BaCo2CN (Fmmm): solving for the biaxial strain in the (001) plane that yields a given volume per atom

This search looks for the biaxial strain in the (001) plane that brings the volume per atom of BaCo2CN (Fmmm) to 16.822 Å³ within 0.060 Å³, using MACE 0.3.16 with MACE-MPA-0. The settings available for a run are -3, -1.5, 0, +1.5 and +3 %, and nothing in between.

Our first setting is -3 %, which gives 16.503 Å³. The current result is too low. It is known that stretching a crystal usually gives it more volume, so the search continues with -1.5 %. This gives 16.811 Å³. Since the value is within the tolerance, the workflow stops at this point.